Surface energy across films that contain indium: search for a target value

Sought here is a crystal among 11 films that contain indium with a surface energy of 0.31 J/m², within 0.04 J/m². Values come from PBE in VASP, one candidate at a time. Each candidate's mean nearest-neighbour distance, known from earlier calculations, is shown in the table.

```
candidate           crystal structure    film  mean nearest-neighbour distance (Å)
AlInBi2(11-20)                   R-3m   8.5 Å                                2.963
In2SbAs(100)                   Pmn2_1   4.5 Å                                2.688
In2O3(010)                       Pbcn   5.6 Å                                2.105
InAlN2(11-20)                    P3m1   8.3 Å                                1.931
Al2GaIn2Sb5(11-20)                R3m   9.0 Å                                2.736
GaInAsN(11-20)                   P3m1   5.6 Å                                2.172
In3Sb2As(100)                    Imm2   9.2 Å                                2.734
In2Ge2O7(110)                    C2/m  16.0 Å                                1.843
In5AsP4(100)                    I-4m2   8.5 Å                                2.566
Al2InN3(10-10)                  P-3m1   7.9 Å                                1.942
AlInSbN(11-20)                    R3m   7.9 Å                                2.127
```

For films that contain indium, a larger mean nearest-neighbour distance has mostly gone with a lower surface energy in earlier results. The choice is guided by that.

First up: In2O3(010), with a surface energy of 1.17 J/m². Above target, so the search moves to a larger mean nearest-neighbour distance: In5AsP4(100) at 2.566 Å gives 0.54 J/m². From the last two results, a straight line points to a mean nearest-neighbour distance near 2.734 Å. Running In3Sb2As(100), at 2.734 Å, gives 0.36 J/m². Drawing a straight line through the last two points suggests a mean nearest-neighbour distance of roughly 2.781 Å, so Al2GaIn2Sb5(11-20) (2.736 Å) is next. It gives 0.41 J/m². Against expectation, Al2GaIn2Sb5(11-20) lands further from the target. Clearly mean nearest-neighbour distance alone does not decide, and the search continues. Since the result exceeds the target, AlInBi2(11-20) follows, with a larger mean nearest-neighbour distance of 2.963 Å, and yields 0.33 J/m². This is the crystal that was looked for. It meets 0.31 J/m², and the search needed five runs.